Using PBE in VASP, we look for the biaxial strain in the (0001) plane that brings the volume per atom of Li2NbBiO6 (R3) to 13.1 Å³, within 0.1 Å³. The runs are restricted to 0, +1.2, +2.4 and +3.6 %. No other settings can be used.

Starting at 0 %, the result is 12.3 Å³.

The current value is too low. It is known that stretching a crystal usually gives it more volume, so +2.4 % is the sensible next step. The run at +2.4 % gives 12.8 Å³.

On a straight line through the two most recent points, the target would be met at about +3.8 %. The closest available setting, +3.6 %, gives 13.1 Å³.

That is within the tolerance, and the search is complete.

The table below lists every run described above, in the order they were carried out.

| strain (%) | volume per atom (Å³) |
|---|---|
| 0 | 12.3 |
| 2.4 | 12.8 |
| 3.6 | 13.1 |